The question is at which biaxial strain in the (0001) plane the volume per atom of AlInP2 (P3m1) comes to 21.7 Å³ to within 0.1 Å³. It is answered by calculations with PBEsol in SIESTA. The protocol allows calculations at -4.5, -3, -1.5 and 0 % and at no intermediate or further settings.

An initial run at 0 % returns 23.2 Å³.

The current result is too high. It is known that stretching a crystal usually gives it more volume, so the search moves to −3 %, where the value is 22.2 Å³.

A straight line through the last two runs reaches the target at about −4.5 %. The nearest available setting is −4.5 %, which gives 21.7 Å³.

The result agrees with the target of 21.7 Å³ to within the tolerance, so the search is complete after three runs.